Screening crystals that contain vanadium by maximum zone-centre phonon frequency without LO shift

The question was which of 13 crystals that contain vanadium reaches a maximum zone-centre phonon frequency without LO shift of 705 cm⁻¹ within 30 cm⁻¹, and we answered it by calculating one candidate at a time with MACE-MPA-0+D3(BJ) in MACE.

The candidates and their known mean atomic mass are as follows.

```
candidate     structure  mean atomic mass (u)
VFeSb      half-Heusler                 76.18
VCu3S4            P-43m                 46.23
HfVO4             P-4m2                 48.90
Sr2VBiO6           I4/m                 53.12
TiVO4            P2_1/m                 27.13
Li2NbVO6            R-3                 25.37
ZrHfVS6            P3m1                 57.00
HfTi2VO8           Pmm2                 37.76
VCu3Te4           P-43m                 94.00
Li2TaVO6            R-3                 34.18
Ti3VO8               Cm                 26.88
VSnS4              P3m1                 49.65
VAsO5            Pmn2_1                 29.41
```

Earlier results for crystals that contain vanadium show that those with a higher mean atomic mass mostly have a lower maximum zone-centre phonon frequency without LO shift, which guides the choice among these candidates.

1. The search began with VCu3Te4, with a result of 263 cm⁻¹.
2. Since the result is too low, we chose ZrHfVS6, whose mean atomic mass is lower at 57.00 u, and obtained 345 cm⁻¹.
3. The value is below the target, and the next candidate therefore has a lower mean atomic mass. For VAsO5, with 29.41 u, the result is 1042 cm⁻¹.
4. A straight line through the last two results puts the target at a mean atomic mass of about 42.75 u. Of the remaining candidates, VCu3S4 (46.23 u) comes nearest, and it gives 427 cm⁻¹.
5. The last two results, taken on a straight line, call for a mean atomic mass near 38.63 u, and the best match remaining, HfTi2VO8 with 37.76 u, gives 703 cm⁻¹.

With this the target of 705 cm⁻¹ is met within the tolerance, and this crystal is the answer.